The target is a volume per atom of 11.27 Å³, with a tolerance of 0.60 Å³. We compute candidates from 9 crystals that contain aluminium one after the other, using PBE in VASP 6.6.1.

The candidates and their known mean atomic mass are:

| candidate | mean atomic mass (u) |
|---|---|
| Al2GaIn2As4P (Cm) | 68.4 |
| Lu2ScAlO6 (P4/mmm) | 51.8 |
| AlIn5P6 (Pm) | 65.6 |
| Ce2Al2SiGe (Imm2) | 72.5 |
| Sc4Al2InN7 (R3m) | 31.9 |
| FeAl2O4 (spinel) | 24.8 |
| YZr2Al3Ni3 (Cm) | 58.7 |
| Al2GaP3 (I-4m2) | 36.1 |
| Al3In2Ni10 (Pnnm) | 59.8 |

Among crystals that contain aluminium, a higher mean atomic mass mostly goes with a larger volume per atom, according to earlier results. We use this to pick the next candidate.

Candidate one is Al2GaIn2As4P, which yields 25.16 Å³. Since the result is too high, we go to a lower mean atomic mass: Sc4Al2InN7, at 31.9 u, gives 10.88 Å³. The value meets the target of 11.27 Å³ within the tolerance, so this crystal is the one we want.